The target was a Young's modulus of 93.47 GPa, within 10.00 GPa. The candidates were 17 crystals that contain nitrogen. I calculated one at a time, with PBE in Quantum ESPRESSO 7.5.

Below is what earlier calculations give for the formation energy of each candidate.

```json
[
  {"candidate": "InBiN2", "structure": "P4/mmm", "formation energy (eV/atom)": 0.629},
  {"candidate": "MgSiN2", "structure": "P3m1", "formation energy (eV/atom)": -0.822},
  {"candidate": "HfTiN2", "structure": "P4/mmm", "formation energy (eV/atom)": -1.699},
  {"candidate": "MgSnN2", "structure": "I-42d", "formation energy (eV/atom)": -0.330},
  {"candidate": "ScAl5N6", "structure": "R3", "formation energy (eV/atom)": -1.396},
  {"candidate": "Sc3AlN4", "structure": "Pmmm", "formation energy (eV/atom)": -1.677},
  {"candidate": "YSc2InN4", "structure": "I4/mmm", "formation energy (eV/atom)": -1.240},
  {"candidate": "Y2ScAlN4", "structure": "R-3m", "formation energy (eV/atom)": -1.494},
  {"candidate": "MoN", "structure": "WC type", "formation energy (eV/atom)": -0.335},
  {"candidate": "YN", "structure": "rock salt", "formation energy (eV/atom)": -1.732},
  {"candidate": "Al3P2N", "structure": "I-4m2", "formation energy (eV/atom)": -0.657},
  {"candidate": "ZrHf3N4", "structure": "Pm-3m", "formation energy (eV/atom)": -1.712},
  {"candidate": "Sr6BiPN2", "structure": "Fm-3m", "formation energy (eV/atom)": -0.830},
  {"candidate": "Li7Au2N3", "structure": "R-3m", "formation energy (eV/atom)": -0.325},
  {"candidate": "ZnSiN2", "structure": "R3m", "formation energy (eV/atom)": -0.463},
  {"candidate": "NaSiGeN3", "structure": "Cm", "formation energy (eV/atom)": -0.606},
  {"candidate": "Ti2BrN", "structure": "P-6m2", "formation energy (eV/atom)": -0.830}
]
```

Among crystals that contain nitrogen, a higher formation energy mostly goes with a lower Young's modulus. That guides the choice here.

The first candidate was ZrHf3N4. Its Young's modulus came out at 387.30 GPa. That is too high, so I picked a crystal with a higher formation energy: Li7Au2N3, at -0.325 eV/atom. It gave 94.92 GPa. This one fits, so I stopped here.